Take 13 films that contain chlorine. We look for an ionisation energy of 5.28 eV, with a tolerance of 0.09 eV. We calculate one crystal after another with PBE in VASP. The atoms were not relaxed in these runs. That step had been done before, with PBEsol.

From earlier calculations, we already know the band gap of each candidate. Here they are.

| candidate | crystal structure | film | band gap (eV) |
|---|---|---|---|
| ZnCl2(100) | Pna2_1 | 12.8 Å | 3.277 |
| BaCl2(10-10) | P-62m | 6.9 Å | 5.324 |
| Mg3H2Cl2F2(100) | – | 7 Å, F at the surface | 4.711 |
| Sb2PClO(100) | P4/nmm | 3.9 Å | 0.772 |
| NaAgBrCl(11-20) | R3m | 8.1 Å | 2.402 |
| Hg2P3Cl(001) | C2/c | 11.2 Å | 0.344 |
| K2Na3Cl5(001) | – | 14 Å, K at the surface | 4.702 |
| Cd2PCl(11-20) | – | 9 Å, P at the surface | 0.952 |
| Mg3H2I2Cl2(100) | – | 7 Å, I at the surface | 2.492 |
| RbGeCl3(100) | P2_1/m | 21.9 Å | 3.723 |
| Mg3H2Cl4(100) | I4/mmm | 14.6 Å | 4.033 |
| Si2Ge2Cl(010) | – | 13 Å, H-capped, Cl at the surface | 0.348 |
| Cs2BrCl(11-20) | R-3m | 10.0 Å | 4.000 |

Earlier results give us a hint for films that contain chlorine. Those with a larger band gap mostly have a higher ionisation energy as well. We let this guide the choice.

The search begins with Mg3H2Cl2F2(100). Its ionisation energy is 6.69 eV. The result is too high, so the next band gap should be smaller. Mg3H2I2Cl2(100) has 2.492 eV. It gives 5.63 eV. Above target. We go to NaAgBrCl(11-20), with its smaller band gap of 2.402 eV, and get 5.56 eV. Too high. We move to Cd2PCl(11-20), whose band gap is smaller at 0.952 eV. That gives 5.31 eV. That result falls inside the tolerance. The search ends here with this crystal, after four runs.